This section searches 11 crystals of space group F222 for one with a formation energy of −1.54 eV/atom within 0.03 eV/atom. Each candidate's formation energy is calculated in turn with PBE+U, using VASP. Earlier calculations give the following values of volume per atom for the candidates.

```
candidate     volume per atom (Å³)
MgMn4CoO8                     11.3
Mn5CdO8                       12.2
Cs3Ni2O4                      19.6
Na4Cr3Fe3O12                  11.0
Li4V3Zn3O12                   10.4
Li4V3Mn3O12                   10.3
Na4Mn3Cr3O12                  10.8
Li4Sc3Mn3O12                  10.7
V3Mn3Tl4O12                   14.0
Li4Mn3In3O12                  11.4
Li4Cr3Ni3O12                   9.5
```

The choice is guided by earlier results for crystals of space group F222, in which a larger volume per atom usually accompanies a higher formation energy.

The first candidate is Mn5CdO8, whose formation energy comes out at −1.96 eV/atom. With the value below the target, a candidate with a larger volume per atom is needed, and V3Mn3Tl4O12 (14.0 Å³) gives −1.54 eV/atom. This crystal is therefore the one being looked for.